The search determines the biaxial strain in the (001) plane at which the volume per atom of HfSnTe4 (I-4) reaches 41.25 Å³ to within 0.04 Å³, using CHGNet 0.3.0 calculations in the chgnet package. Values exist only at -1.2, 0, +1.2 and +2.4 %, with no intermediate settings.

The search starts at 0 %, with 41.65 Å³.

The result is too high, and because stretching a crystal usually gives it more volume, the correction points toward -1.2 %. The run there gives 41.26 Å³.

This meets the target within the tolerance and concludes the search.